The question is which of 13 crystals that contain nitrogen reaches an elastic constant C44 of 119.21 GPa, give or take 5.00 GPa. Each candidate gets its own PET-OMAD-S calculation in UPET 0.3.1.

From earlier calculations we already know the formation energy for every candidate. The table lists them.

```
candidate,structure,formation energy (eV/atom)
Ga7As3N4,R3m,-0.1500
ZrTaN2,P-3m1,-1.3493
B3AsPN,P3m1,-0.0952
TaWN,P3m1,-0.5286
TaV5N6,P-62m,-1.2889
ScInN2,P4/nmm,-0.9380
TaRuN,P4/nmm,-0.7317
CsN3,P4/mmm,-0.2591
Ga3In5N8,P-4,-0.2085
Si5SnN8,I-4,-0.8833
Zr4C3N,Pm-3m,-1.2480
VN,WC type,-1.4139
Hf4C3N,Pm-3m,-1.3075
```

Looking at earlier results for crystals that contain nitrogen, we see that a higher formation energy usually comes with a lower elastic constant C44. That tells us where to look. Our first calculation is for CsN3, and it gives 0.16 GPa. Too low. Next is Zr4C3N, whose formation energy is lower at -1.2480 eV/atom, and it gives 127.89 GPa. The value being too high, the search turns to ScInN2, which has a higher formation energy (-0.9380 eV/atom). Its calculated value is 119.95 GPa. This crystal fits, and the search ends after three runs.